# Finding the biaxial strain in the (110) plane that gives BaZrO3 (cubic perovskite) its target mean nearest-neighbour distance

At which biaxial strain in the (110) plane does the mean nearest-neighbour distance of BaZrO3 (cubic perovskite) hit 2.277 Å, within 0.001 Å? We find out by running rigid-ion Morse calculations in LAMMPS. The settings available for runs are -1.2, 0, +1.2 and +2.4 %, and only those.

At +1.2 %, the first result is 2.274 Å. So far the result is too low. We know that stretching a crystal usually moves its atoms apart, so that points to +2.4 % as the next setting. It gives 2.277 Å. That result is within the tolerance, which wraps up the search after two runs.